# Finding the pressure at which InB5N6 (P-62m) reaches a target effective electron mass

The exercise asked at which pressure the effective electron mass of InB5N6 (P-62m) reached 0.28 mₑ, within 0.01 mₑ. Calculations with rev-vdW-DF2 in VASP 6.6.1 were used to answer it. The available settings were 0, 2, 4 and 6 GPa, and no calculations were made between or beyond them.

A first run was made at 0 GPa. It gave 0.38 mₑ. With the first run at the end of the available range and its result too high, every remaining candidate lay on one side. We took 2 GPa next and obtained 0.33 mₑ. Drawing a straight line through the last two results, we estimated the target at about 4.0 GPa. We ran at 4 GPa, the nearest available setting, and obtained 0.31 mₑ. From the last two runs, a linear estimate put the target at about 7.0 GPa. The nearest setting we could use was 6 GPa. It gave 0.28 mₑ. The result was close enough to 0.28 mₑ, within the tolerance, and the search stopped here.